This part looks for the thickness of a film with (100) faces that gives GeO2 (rutile) a minimum direct gap of 1.758 eV, within 0.050 eV. All runs use PBE+D3(BJ) in SIESTA. All calculations start from structures relaxed with PBE. Calculations are only available at the following settings: 4.5, 6.7, 9 and 11.2 Å.

The starting point is 4.5 Å, with a result of 2.495 eV. A first run at the outermost setting gave a value that was too high. The only way to go from there is toward the other end, so we tried 6.7 Å next and got 2.041 eV. That moved in the right direction, though not far enough. The next run is at 9 Å, further on, and gives 1.766 eV. This meets the target of 1.758 eV within the tolerance, so no further runs are needed.